This entry records a search for the biaxial strain in the (0001) plane that brings the density of GaAlAs2 (R3m) to 4.344 g/cm³, with a tolerance of 0.010 g/cm³. Each run uses PET-MAD-S 1.6 in UPET. Results can only be obtained for -1, 0, +1 and +2 %.

A first run at 0 % yields 4.476 g/cm³. At this stage the result is too high. It is known that stretching a crystal usually lowers its density, so the search moved to +2 %, which gave 4.339 g/cm³. This lies within the tolerance, so the search ends here.